**Finding a crystal of chosen transverse speed of sound among crystals that contain phosphorus**

Calculations with LDA in CP2K 2026.2 are run on one candidate at a time to find which of 11 crystals that contain phosphorus has a transverse speed of sound of 5.79 km/s, within 0.07 km/s.

Earlier calculations supply the volume per atom for the candidates, tabulated here.

| candidate | volume per atom (Å³) |
|---|---|
| GaIn3P4 (P-43m) | 23.5 |
| ScAlP2 (P3m1) | 22.4 |
| Al7AsP6 (R3m) | 20.3 |
| CdSnP2 (I-42d) | 24.4 |
| GaIn2AsP2 (P3m1) | 24.0 |
| Ga2AsP (R3m) | 20.9 |
| Al3SbAsP (P3m1) | 23.4 |
| Al3BP2N2 (P-4m2) | 12.5 |
| Ga2PN (P-4m2) | 15.1 |
| In3AsP2 (P3m1) | 25.8 |
| AlIn3SbAsP2 (Cm) | 26.2 |

Among crystals that contain phosphorus, a larger volume per atom has mostly gone with a lower transverse speed of sound in earlier results. The choice follows this. The search starts with CdSnP2, which gives 2.59 km/s. Too low, so the search moves to a smaller volume per atom and takes Al3BP2N2, with 12.5 Å³. The result is 5.77 km/s. The result is close enough to the target, and the search among crystals stops here.